### Setting the volume per atom of MgZn5O6 (R3) by pressure

For MgZn5O6 (R3), the pressure is varied until the volume per atom equals 12.12 Å³ within 0.03 Å³. Each run is an optB88-vdW calculation in SIESTA 5.4.2. Only the settings 0, 2, 4 and 6 GPa can be run.

Run 1 at 0 GPa: 12.28 Å³.

Value so far: too high. Known behaviour: pressure lowers the volume per atom. Next setting: 2 GPa, result 12.11 Å³.

This satisfies the tolerance, so no further runs are needed. Total: two runs.